The goal is a density of 8.987 g/cm³ for Yb2SO (P4/mmm), within 0.030 g/cm³, by adjusting the biaxial strain in the (001) plane. The runs below were done with r2SCAN in the unnamed code. Only the following settings can be run: -2, -1, 0, +1 and +2 %.

At 0 % the result is 9.233 g/cm³. So far the result is too high, and because stretching a crystal usually lowers its density, the search moves to +1 %. That run gives 9.071 g/cm³.

Still short of the target, though moving the right way, so I continued to +2 %, which gives 8.914 g/cm³. No setting hits the target. The target of 8.987 g/cm³ lies between the results for +1 % and +2 %, which are neighbouring settings, but neither result is within tolerance. The closest is +2 %, with 8.914 g/cm³. A straight line between the two results reaches the target at about +1.5 %.